## A crystal with a set Debye temperature among crystals of space group P4/mmm that contain oxygen

Which of 11 crystals of space group P4/mmm that contain oxygen has a Debye temperature of 488.7 K, within 4.0 K? The Debye temperature is calculated with MACE-MPA-0 in MACE, one candidate at a time.

The mean atomic mass is already known for every candidate:

| candidate | mean atomic mass (u) |
|---|---|
| Ba2ZrPbO6 | 67 |
| Ba4Sn5PbO15 | 64 |
| Ba2TaAsO6 | 63 |
| Ba3TiSn2O9 | 56 |
| Ba2HfPbO6 | 76 |
| Ba2ZrHfO6 | 64 |
| TiPbSO2 | 64 |
| KTa2AgO6 | 60 |
| Ba2ZrSnO6 | 58 |
| YTiSO2 | 40 |
| Ba2ZrGeO6 | 53 |

Within crystals of space group P4/mmm that contain oxygen, earlier results indicate that the Debye temperature is mostly lower where the mean atomic mass is higher. This guides which candidate comes next. First calculated is Ba2ZrPbO6: 408.4 K. Below the target. Next is Ba2ZrGeO6, whose mean atomic mass is lower at 53 u, giving 520.0 K. A higher mean atomic mass should lower the result, so KTa2AgO6 (60 u) follows and gives 490.8 K. The search ends here. This crystal meets the target of 488.7 K.